This search looks for the pressure at which the lattice parameter a of Pb2TeS (P4/nmm) equals 4.2657 Å within 0.0060 Å. Each run is a PBEsol calculation in GPAW 26.7.0. The workflow only runs at a fixed set of settings, so I can choose among 0, 1.5, 3 and 4.5 GPa and no other values.

My first run is at 0 GPa and gives 4.3824 Å. The value so far is too high. Since pressure usually shortens the lattice parameters, I moved to 3 GPa, which gave 4.2963 Å. From the last two runs, a linear estimate gives roughly 4.1 GPa. I use 4.5 GPa, as close as the settings allow, and get 4.2624 Å. The search is complete after three runs, as the result falls within the tolerance.